Runs with MACE-MPA-0+D3(BJ) in MACE 0.3.16 were carried out on WMoS4 (P-6m2) to find the biaxial strain in the (0001) plane that gives a strain normal to the plane of 0.6 %, within 0.1 %. For this question, results can be obtained at -2.4, -1.2, +1.2 and +2.4 % only.

A first run was made at +2.4 %, giving -1.1 %. It is known that a crystal that is stretched in a plane usually gets thinner across it. As the current value is too low, +1.2 % is chosen for the next run, and a value of -0.6 % is obtained. A linear estimate from the last two runs places the target near -1.7 %. The closest available setting is -1.2 %, where 0.6 % was obtained. The result lies within the tolerance of the target, and no further runs are made. In total, three runs were required.